At which biaxial strain in the (0001) plane does CaMn2As2 (P-3m1) have a maximum atomic spin moment of 3.518 μB, to within 0.010 μB? We address this with PBE calculations in VASP. The set of possible settings was limited to -2, -1, 0, +1 and +2 %.

The first run, at 0 %, gives 3.626 μB. The value exceeds the target. A second run at -2 % is needed to find the direction. It yields 3.516 μB. This value meets the target of 3.518 μB within the tolerance. The search is complete. An interpolation between the runs places an exact value of 3.518 μB near -1.96 %.